I want to find which of 9 crystals of space group P-43m has a minimum direct gap of 1.2 eV, within 0.1 eV. I calculate the minimum direct gap one candidate at a time with PBE in FLEUR. I used structures relaxed with PBEsol as input for these calculations.

I already have the mean atomic mass for all candidates, as follows.

```
candidate  mean atomic mass (u)
Zn4Se3S                      66
ScB3N4                       17
Mg4TeSe3                     58
Ga4AsP3                      56
Li3NbS4                      30
Zn3CdSe4                     78
Cd4SeS3                      78
NaSrIn3P4                    64
Zn4SeS3                      55
```

I rely on a trend seen in earlier results for crystals of space group P-43m: those with a higher mean atomic mass mostly have a smaller minimum direct gap. The first run, on Li3NbS4, gives 3.1 eV. The result is too high. Next is Zn4Se3S, whose mean atomic mass is higher at 66 u, and it gives 1.5 eV. That is too high, so I take a crystal with a higher mean atomic mass: Zn3CdSe4, with 78 u. It gives 1.1 eV. I stopped here, since this crystal fits the target of 1.2 eV.